### Which biaxial strain in the (001) plane gives MgHgS2 (P-4m2) the strain normal to the plane we want?

For MgHgS2 (P-4m2), which biaxial strain in the (001) plane gives a strain normal to the plane of -1.62 %, within 0.30 %? I find out by running PBEsol calculations in Quantum ESPRESSO. Keep in mind that the calculations cover just -2, -1, +1 and +2 %. Values in between were not computed.

I begin with -1 %, which yields 1.59 %. With the value too high, I look at what we know: a crystal that is stretched in a plane usually gets thinner across it. This points me to +2 %, and that run gives -3.26 %. According to a linear estimate from the last two runs, about +1.0 % should hit the target. The nearest available choice is +1 %. It yields -1.61 %. That is within the tolerance, which ends the search.

All runs from this section appear in the table below, in the same order as I made them.

| strain (%) | normal strain (%) |
|---|---|
| -1 | 1.59 |
| 2 | -3.26 |
| 1 | -1.61 |